11 crystals that contain iridium are candidates. Goal: mean nearest-neighbour distance 2.4905 Å within 0.0200 Å. The mean nearest-neighbour distance of each is computed in turn with MACE-MPA-0 in MACE. The table lists the mean atomic mass of each candidate, known beforehand.

```
candidate              mean atomic mass (u)
Al6RhIr5 (P4/mmm)                    102.16
IrRu3 (P3m1)                         123.86
PdIrGe (P6_3/mmc)                    123.76
VIrRuGe (P4mm)                       104.22
Al2CuAg2Ir (P-4m2)                    87.58
Pd2PtIrGe4 (Pm)                      111.33
FeNiPdIr (Pmmm)                      103.29
HfVIrWO8 (Pmmm)                       61.12
NbIr2WO8 (Pmmm)                       65.76
Ti3Al3CoIr2Ru3 (Imm2)                 80.93
Al4Co2NiIr (Pmmm)                     59.59
```

Guide for the choice: in earlier results on crystals that contain iridium, those with a higher mean atomic mass mostly had a larger mean nearest-neighbour distance. Starting with HfVIrWO8, the calculation gives 2.0123 Å. That is too low. Next comes a crystal with a higher mean atomic mass: Pd2PtIrGe4, at 111.33 u. It gives 2.5014 Å. This crystal satisfies the search for 2.4905 Å. Total: two runs.